Among 12 crystals that contain gallium, one with an elastic constant C11 of 64.75 GPa within 6.00 GPa is the goal. We compute the elastic constant C11 candidate by candidate with PET-OMAD-S in UPET.

For each candidate, earlier calculations already provide the volume per atom. The following table summarises these values.

```
candidate	structure	volume per atom (Å³)
GaIn5Sb6	P3m1	33.59
GaInSb2	P-4m2	31.51
Ga2CS	P3m1	15.81
AlGa2In3As6	P31m	25.49
ScGaO3	R3c	10.59
Ga2In5As7	R3m	26.71
Ga2PN	P-4m2	15.35
GaInN2	I-42d	13.30
Li3Ga2	R-3m	14.67
GaIn4Sb5	R3m	33.41
CaGa2P2	P6_3/mmc	20.54
TaGaNi2	Heusler	12.87
```

Among crystals that contain gallium, a larger volume per atom mostly goes with a lower elastic constant C11, as earlier results show. The search uses this to pick candidates.

For the first candidate, GaIn4Sb5, the calculation gives 73.53 GPa. To bring the result down, the next candidate is GaIn5Sb6, whose volume per atom of 33.59 Å³ is larger. It gives 67.23 GPa. With this result, the search has found the crystal it looks for.